We sought the biaxial strain in the (001) plane at which the band gap of PbTe (rock salt) reached 0.89 eV to within 0.01 eV, using HSE06@PBE calculations in GPAW. Structural relaxation had been done separately, with PBEsol. The search was limited to the settings for which runs were possible, namely -1.5, 0, +1.5 and +3 %.

We started at +1.5 %, which gave 1.05 eV. As the value was too high and the direction unclear, we made a second run at 0 %. The result was 0.99 eV. Following a straight line through the previous two runs to about -2.5 %, we ran at the nearest setting, -1.5 %, and obtained 0.89 eV. This met the target: at -1.5 %, the result was 0.89 eV, reached in three runs.